## Selection among crystals of space group Pa-3 by volume per atom

The search covers 8 crystals of space group Pa-3. Target: a volume per atom of 15.05 Å³, tolerance 0.30 Å³. Each candidate is calculated separately with PBEsol in VASP 6.6.1. The table below gives the mean atomic mass of every candidate, which is known beforehand.

| candidate | mean atomic mass (u) |
|---|---|
| MgN2O6 | 16 |
| ZnO2 | 32 |
| CrS2 | 39 |
| MnS2 | 40 |
| MnSe2 | 71 |
| HfV2O7 | 39 |
| MnO2 | 29 |
| PtTe2 | 150 |

Within crystals of space group Pa-3, earlier results link a higher mean atomic mass to a larger volume per atom in most cases. The selection relies on this.

First run: MnO2, giving 8.49 Å³.

The result is below the target, so the next candidate has a higher mean atomic mass: MnSe2, at 71 u. It gives 16.25 Å³.

The last value is too high. Moving to a lower mean atomic mass, the next candidate is CrS2, with 39 u. It gives 14.84 Å³.

This crystal is the one sought. The search is complete.